The aim of this series is to determine at which share of Sc replaced by Al the lattice parameter b of Y2Sc3InN6 (C2/m) reaches 3.32 Å, within 0.01 Å. Calculations with PET-OMat-S in UPET are used to answer this. Runs are possible at 0, 33.3, 66.7 and 100 % and at no other settings.

The initial run was made at 100 % and produced 3.18 Å.

The starting setting was the most extreme one available. Its value fell short of the target. Settings on the far side do not exist, so the search moved the other way. With 66.7 %, the value is 3.19 Å.

The last step went in the right direction but not far enough, so the next run was made further on, at 0 %. It gave 3.32 Å.

This value agrees with the target of 3.32 Å within the tolerance, and the search ends here.